Selection of a crystal by volume per atom from crystals that contain ruthenium

The target was a volume per atom of 15.4 Å³, within 0.2 Å³, among 9 crystals that contain ruthenium. Calculations used PET-MAD-S 1.6 in UPET, one candidate at a time.

The candidates and their known mean atomic masses are listed below.

| candidate | structure | mean atomic mass (u) |
|---|---|---|
| RuMoN2 | Pnnm | 56.26 |
| Ti2FeRuO6 | R3 | 34.86 |
| Nb2RuWN3 | Imm2 | 73.25 |
| AlRuN2 | R-3m | 39.02 |
| PtRu2W | Heusler | 145.26 |
| NbRuN2 | P4/mmm | 55.50 |
| LiCrRu2 | Heusler | 65.27 |
| AgRu5WMo | Amm2 | 111.63 |
| Ta2Ru | I4/mmm | 154.32 |

Earlier results for crystals that contain ruthenium showed that those with a higher mean atomic mass mostly had a larger volume per atom. This trend guided the choice of candidates.

The search began with RuMoN2, which gave 9.9 Å³. Too low. A higher mean atomic mass was sought, and PtRu2W, at 145.26 u, gave 14.7 Å³. Below target, so the search moved to a higher mean atomic mass: Ta2Ru (154.32 u) gave 16.5 Å³. The search, aimed at 15.4 Å³, stopped with no candidate left to try in the indicated range. The data collected and the rule guiding the search put the mean atomic mass of the wanted crystal between 145.26 u and 154.32 u. The closest value obtained was 14.7 Å³, for PtRu2W.